# Which of the films with (10-10) faces has the wanted electron affinity

Candidates are 10 films with (10-10) faces. Want electron affinity at 3.111 eV, within 0.100 eV. HSE06@PBE in GPAW, one at a time. Geometry came from an earlier relaxation with PBEsol, not with the method used here.

Each candidate already has a calculated band gap. The values are below.

| candidate | crystal structure | film | band gap (eV) |
|---|---|---|---|
| GeC(10-10) | wurtzite | 5.6 Å, H-capped | 3.95 |
| LiAgCl2(10-10) | R-3m | 5.4 Å | 3.99 |
| Zn3Te2Se(10-10) | – | 11 Å, Se at the surface | 2.42 |
| MgZnO2(10-10) | R-3m | 4.3 Å | 2.52 |
| Sn3Te2Se(10-10) | P-3m1 | 15.1 Å | 0.27 |
| SiGe3(10-10) | P6_3mc | 13.7 Å, H-capped | 1.25 |
| Li3N(10-10) | P6/mmm | 9.4 Å | 1.86 |
| PbSnS2(10-10) | R-3m | 4.8 Å | 1.43 |
| CdTe(10-10) | wurtzite | 11.9 Å | 1.95 |
| CsRbCl2(10-10) | P-3m1 | 4.0 Å | 5.69 |

Earlier results on films with (10-10) faces: as the band gap rises, the electron affinity mostly falls. A larger band gap usually means a smaller electron affinity. This guides which candidate to try.

Run 1 is Sn3Te2Se(10-10). Its electron affinity comes out at 4.000 eV.

Too high. Next comes PbSnS2(10-10), whose band gap is larger at 1.43 eV. Its result is 3.778 eV.

The value is too high. With a larger band gap of 2.42 eV, Zn3Te2Se(10-10) is next and gives 3.498 eV.

Linear estimate: band gap near 3.79 eV. Nearest remaining candidate is GeC(10-10), at 3.95 eV. Got 1.168 eV.

Linear estimate for band gap: 2.67 eV. MgZnO2(10-10) is closest among those left, with 2.52 eV. Value 3.014 eV.

The crystal we looked for is found. The search ends.